Among 10 crystals of space group P-6m2, we look for a bulk modulus of 57.43 GPa within 10.00 GPa, running LDA calculations in VASP for one candidate at a time.

Earlier calculations provide the volume per atom of each candidate, listed below.

| candidate | volume per atom (Å³) |
|---|---|
| CsBa2PBr2 | 36.7 |
| LaScO3 | 17.9 |
| NaVSeS | 16.7 |
| CsBa2PCl2 | 34.1 |
| Y4As2S3 | 24.0 |
| YAlN2 | 13.5 |
| TiNbC2 | 12.3 |
| NbW2CN2 | 10.2 |
| TaMoC2 | 10.6 |
| CsBa2PI2 | 40.5 |

The choice follows a trend from earlier results for crystals of space group P-6m2: where the volume per atom is larger, the bulk modulus is mostly lower.

We start with NbW2CN2, which gives 401.96 GPa.

The result is too high, so we move to a crystal with a larger volume per atom: CsBa2PI2, with 40.5 Å³. It gives 25.69 GPa.

By linear estimate from the last two results, the target lies near a volume per atom of 37.9 Å³. The closest remaining candidate, CsBa2PBr2 at 36.7 Å³, gives 28.04 GPa.

The result is too low, so we move to a crystal with a smaller volume per atom: CsBa2PCl2, with 34.1 Å³. It gives 29.73 GPa.

The last value lies below the target, so the next candidate needs a smaller volume per atom. We choose Y4As2S3 (24.0 Å³), which gives 73.35 GPa.

This report ends the search with no match. The results and the search rule narrow the volume per atom of the wanted crystal to a range from 24.0 Å³ to 34.1 Å³. The candidates we have not yet tried all lie outside that range. Of the results we have, Y4As2S3's 73.35 GPa comes closest.